**Searching crystals of space group P3m1 for a given density**

Among 11 crystals of space group P3m1, we are looking for one with a density of 7.9 g/cm³, within 0.2 g/cm³. We compute the density for one crystal after another, using PBE in VASP.

We don't have to calculate the mean atomic mass. It is already known for all candidates:

```
candidate   mean atomic mass (u)
MgZn3Se4                      67
ScAl4GaN6                     26
TaSbC2                        82
ZrTiN2                        42
Al6SbAs5                      55
AlInBAs3                      63
Cs3SbAsCl9                    65
AlInSbN                       69
Al3CoNiCu                     44
In3CoCu                       93
Nb3Ge2SnC2                    71
```

Earlier results give a useful rule for crystals of space group P3m1: where the mean atomic mass is higher, the density is mostly higher as well. We let this guide the choice.

1. Our first choice is AlInSbN, and we get 5.2 g/cm³.
2. This is below the target. The next crystal is In3CoCu, whose mean atomic mass of 93 u is higher. It gives 8.3 g/cm³.
3. The linear estimate from the last two results is a mean atomic mass of about 90 u. We take TaSbC2 (82 u), the closest one left, and get 7.9 g/cm³.

That settles it: this is the crystal we were looking for, found after three runs.